Our aim was to identify, among 8 films that contain tin, a crystal with a density of states near the Fermi level of 0.81 states/eV per atom to within 0.02 states/eV per atom. Each candidate's density of states near the Fermi level was calculated in turn with revPBE in SIESTA 5.4.2.

For each of the candidates, the mean nearest-neighbour distance is available from previous calculations, as shown below.

| candidate | crystal structure | film | mean nearest-neighbour distance (Å) |
|---|---|---|---|
| PdSn4(110) | Ccce | 8.6 Å | 2.7789 |
| Ti3Sn3S2O10(010) | – | 10 Å, S at the surface | 2.0556 |
| Ti3Sn3Se2O10(010) | – | 10 Å, Se at the surface | 2.0723 |
| AuSn4(001) | Ccce | 10.0 Å | 2.8752 |
| SnSb(0001) | – | 7 Å, Sn at the surface | 2.9428 |
| Y2AlSi2Sn(010) | C2/m | 6.2 Å | 2.7745 |
| Pt3SnSb2(10-10) | – | 11 Å, Sn at the surface | 2.7683 |
| Cu2AgSn(010) | P2_1/m | 4.5 Å | 2.7135 |

For films that contain tin, previous results indicate that the density of states near the Fermi level tends to be higher where the mean nearest-neighbour distance is larger, and the choice of the next candidate followed this trend.

We began with Ti3Sn3Se2O10(010) and obtained a density of states near the Fermi level of 0.18 states/eV per atom.

With the value below the target, we moved to AuSn4(001), whose mean nearest-neighbour distance of 2.8752 Å is larger, and found 0.49 states/eV per atom.

That was lower than wanted, so the search continued with SnSb(0001), which has a larger mean nearest-neighbour distance at 2.9428 Å. Its result was 0.82 states/eV per atom.

This is the crystal that was sought, so the search ended here after three runs.